Question: which of 13 crystals of three elements has a maximum atomic spin moment of 2.99 μB, within 0.20 μB? The maximum atomic spin moment is calculated with PBE+U in VASP 6.6.1, one candidate at a time.

From earlier calculations, the candidates have the following volumes per atom:

| candidate | structure | volume per atom (Å³) |
|---|---|---|
| K3Ni2F7 | I4/mmm | 14.7 |
| Eu2PdSi3 | P6/mmm | 22.5 |
| Gd3Ge4Sn | P-62c | 23.6 |
| EuPd4C4 | P4_2/nmc | 12.9 |
| Li2GdCu9 | P4/mbm | 14.3 |
| Rb2Mn2O3 | I2_13 | 24.0 |
| Cr2WO6 | P4_2/mnm | 11.0 |
| RbV8O16 | P-1 | 12.3 |
| V3InO7 | P2_1/m | 12.3 |
| MgNi2O4 | I4_1/amd | 10.3 |
| Rb2Co4O7 | C2/m | 12.0 |
| EuRu4Sb12 | Im-3 | 24.4 |
| FeCoF5 | P2_1/c | 13.7 |

Earlier results for crystals of three elements show that a larger volume per atom mostly goes with a larger maximum atomic spin moment, which guides the choice.

The search starts with Gd3Ge4Sn, which gives 6.93 μB. To come down, the next choice is Li2GdCu9, whose volume per atom of 14.3 Å³ is smaller. It gives 6.94 μB. Against the rule of thumb, Li2GdCu9 lands further from the target. The volume per atom alone does not decide the result, and the search continues. To come down, the next choice is MgNi2O4, whose volume per atom of 10.3 Å³ is smaller. It gives 1.17 μB. A straight line through the last two results puts the target at a volume per atom of about 11.6 Å³. Of those left, Rb2Co4O7 comes nearest (12.0 Å³) and gives 2.88 μB. With 2.88 μB, Rb2Co4O7 meets the target of 2.99 μB after four runs.